Finding a suitable lattice parameter a among crystals of space group R3m that contain sulfur

This page records a search among 9 crystals of space group R3m that contain sulfur for a lattice parameter a of 3.92 Å (tolerance 0.02 Å). Each candidate was calculated individually with PBE+D3 as implemented in SIESTA. For every candidate, the mean atomic mass is known beforehand and given below.

```
candidate  mean atomic mass (u)
ZnIn2S4                      60
Hg2SeS                      128
GaS                          51
CdHgTeS                     118
ZnHg4S5                     103
Hg6PbS7                     117
MgHgS2                       72
Hg5TeSeS3                   131
CdHgSeS                     106
```

Earlier results for crystals of space group R3m that contain sulfur show that those with a higher mean atomic mass mostly have a larger lattice parameter a. This tendency guides the choice of the next candidate. The value obtained for ZnHg4S5, the starting candidate, is 4.10 Å. As the result exceeds the target, the search moves to a lower mean atomic mass. The next candidate, MgHgS2 (72 u), yields 4.13 Å. Contrary to the rule of thumb, the result for MgHgS2 moved away from the target, so the mean atomic mass is evidently not the only factor. The search continues. The next candidate is GaS, selected for its lower mean atomic mass of 51 u, since the previous value was too high. Its result is 3.63 Å. Linear estimate from the last two points: target at a mean atomic mass of about 63 u. Closest remaining candidate: ZnIn2S4, at 60 u. Result: 3.92 Å. Since the value is within the tolerance, this crystal is identified as the one sought, and no further candidates need to be examined.